# A search by mean nearest-neighbour distance among crystals of four elements

We search 12 crystals of four elements for a mean nearest-neighbour distance of 2.543 Å, within 0.020 Å. The calculations use PBEsol in the unnamed plane-wave code. One candidate is done at a time.

The mean atomic mass is known for all of them. It is listed below.

```
candidate,structure,mean atomic mass (u)
BaZrAl2O6,R32,37.9
HfNbAlN3,P-3m1,56.7
Ba2LaRuO6,R-3,61.1
SrCa5V4O14,Amm2,29.8
AlInAsP,P3m1,61.9
Mg2Al3GaO8,Cm,23.4
La2ScGaO6,C2/m,48.8
TiTaMo2Si4,Pmm2,66.6
AlIn2AsP2,Cm,65.6
Ga3BSb2N2,Pm,61.4
HfWMoN3,Imm2,83.4
BaSrTi2O6,Pmm2,41.7
```

In crystals of four elements, the mean nearest-neighbour distance is mostly larger where the mean atomic mass is higher. Earlier results show this, and we use it to choose.

1. For AlInAsP, the first candidate, the calculation gives 2.472 Å.
2. Too low. Next comes a crystal with a higher mean atomic mass, TiTaMo2Si4 (66.6 u). Result: 2.552 Å.

This crystal matches the target 2.543 Å. The search stops after two runs.